We want to find the biaxial strain in the (100) plane at which Si3Ge (P-4m2) has a mean nearest-neighbour distance of 2.4188 Å, to within 0.0040 Å. The calculations use PBE in GPAW. In this set of calculations, runs are possible at -3, -1.5, 0, +1.5 and +3 % and nowhere in between.

We start at −3 % and get 2.3481 Å. We are too low at the moment. Recall that stretching a crystal usually moves its atoms apart. Following that, we try 0 % next, which gives 2.3899 Å.

The last two runs, joined by a straight line, point to roughly +2.1 %. We take +1.5 %, the nearest option, which gives 2.4042 Å. A linear estimate from the last two points puts the target near +3.0 %, so we run at +3 %, the closest setting, and get 2.4193 Å. That meets the target, so we stop after four runs.

The following table gathers the runs discussed above and keeps the order in which they were run.

| strain (%) | mean nearest-neighbour distance (Å) |
|---|---|
| −3 | 2.3481 |
| 0 | 2.3899 |
| 1.5 | 2.4042 |
| 3 | 2.4193 |